The question is which of 13 point defects in crystals that contain tin has a maximum gap near the Fermi level equal to 4.2 eV to within 0.1 eV. Candidates are calculated one after another with LDA, using SIESTA 5.4.2.

For each candidate, the distance to the site's neighbours from earlier calculations is as follows.

| candidate | crystal structure | defect | mean distance to neighbours (Å) |
|---|---|---|---|
| BaSnO3 | cubic perovskite | 16.7% S | 2.462 |
| CdSnP2 | I-42d | Ga-doped, cell of 40 atoms | 2.361 |
| Ba2ZrSnO6 | P4/mmm | 16.7% N | 2.084 |
| SnO2 | P4_2/mnm | Zr-doped, cell of 24 atoms | 2.079 |
| TiSn3Se2S6 | Cm | P-doped, cell of 24 atoms | 2.539 |
| GeSn3O8 | Immm | Ga-doped, cell of 24 atoms | 1.995 |
| Sn3SeS5 | – | 5% I, sheet | 3.057 |
| Si2SnC3 | P3m1 | N-doped, cell of 24 atoms | 2.041 |
| PtSnS4 | P2/m | 6.25% As, −2.25% biaxial strain in the (001) plane | 2.632 |
| CdCu2SnTe4 | I-42m | Ag-doped, cell of 32 atoms | 2.710 |
| HfSnO4 | Pmn2_1 | Pb-doped, cell of 24 atoms | 2.160 |
| Sr2HfSnO6 | I4/m | Al-doped, cell of 40 atoms | 1.935 |
| TiSn3S8 | R-3m | Br-doped, cell of 24 atoms | 2.829 |

Selection rule, valid for point defects in crystals that contain tin: a larger distance to the site's neighbours mostly indicates a smaller maximum gap near the Fermi level, according to earlier results.

Candidate 1: Pb-doped HfSnO4. Calculated maximum gap near the Fermi level: 1.4 eV.

To raise the result, Al-doped Sr2HfSnO6 is chosen, whose distance to the site's neighbours is smaller (1.935 Å). Its value is 4.2 eV.

This crystal is the one sought, and the search ends.